Searching crystals of space group R-3m that contain oxygen for a given formation energy

Here the aim is to find, among 10 crystals of space group R-3m that contain oxygen, one with a formation energy of -0.914 eV/atom, within 0.070 eV/atom. The calculations use PBE+D3(BJ) in VASP and cover one candidate at a time.

Below, the volume per atom of each candidate is given. All values stem from earlier calculations.

<table>
<tr><th>candidate</th><th>volume per atom (Å³)</th></tr>
<tr><td>Ta2Mo2O11</td><td>15.680</td></tr>
<tr><td>Ca3P2O8</td><td>11.438</td></tr>
<tr><td>Tl2O</td><td>23.059</td></tr>
<tr><td>CoNiO4</td><td>10.153</td></tr>
<tr><td>Bi2TeO2</td><td>21.536</td></tr>
<tr><td>Bi2SO2</td><td>19.389</td></tr>
<tr><td>Ca3As2O8</td><td>12.758</td></tr>
<tr><td>HgBiO2</td><td>19.644</td></tr>
<tr><td>FeNiO4</td><td>10.307</td></tr>
<tr><td>Bi2SeO2</td><td>20.205</td></tr>
</table>

The choice is guided by earlier results. For crystals of space group R-3m that contain oxygen, those with a larger volume per atom mostly show a higher formation energy.

Bi2TeO2 is the first candidate. Its formation energy is -0.688 eV/atom. Since this is too high, Bi2SeO2 is chosen next. Its volume per atom, 20.205 Å³, is smaller. It gives -0.815 eV/atom. On a straight line through the last two points, the target lies at a volume per atom of about 19.167 Å³. Bi2SO2, with 19.389 Å³, is nearest among those left. Its result is -0.880 eV/atom. This crystal is the one sought. The search took three runs.